This section looks for the biaxial strain in the (110) plane at which the volume per atom of ScB12 (Fm-3m) comes to 7.608 Å³ (to within 0.010 Å³). The calculations use PBEsol in GPAW. A run may be requested at -2.25, -1.5, -0.75 and 0 %, but not at any other setting.

A first calculation at −2.25 % yields 7.413 Å³. So far the result is too low. Given that stretching a crystal usually gives it more volume, the setting on the side indicated is −1.5 %, and it yields 7.507 Å³.

From the last two runs, a linear estimate places the target near −0.69 %. The run at −0.75 %, the nearest available, yields 7.602 Å³. The value lies inside the tolerance, so the search finishes with three runs.

The table below lists every run described above, in the order in which it was carried out.

| strain (%) | volume per atom (Å³) |
|---|---|
| −2.25 | 7.413 |
| −1.5 | 7.507 |
| −0.75 | 7.602 |